The aim is to locate the biaxial strain in the (0001) plane for which the minimum direct gap of LuYO3 (P3m1) comes to 6.61 eV within 0.01 eV, using PBE0@PBE in GPAW 26.7.0. Before these calculations, all structures had been relaxed with r2SCAN. The calculations can only be done at -3, -2, -1 and 0 %, not at values in between.

Starting at -3 %, the calculation yields 6.79 eV. The first run used the setting at the very end of the range, and its result was too high, so the search continued with the settings on the only side left, beginning with -1 %. It gave 6.66 eV. A straight line through the last two runs reaches the target at about -0.2 %. The nearest available setting is 0 %, which gives 6.61 eV. This is close enough to the target of 6.61 eV, and the search ends after three runs.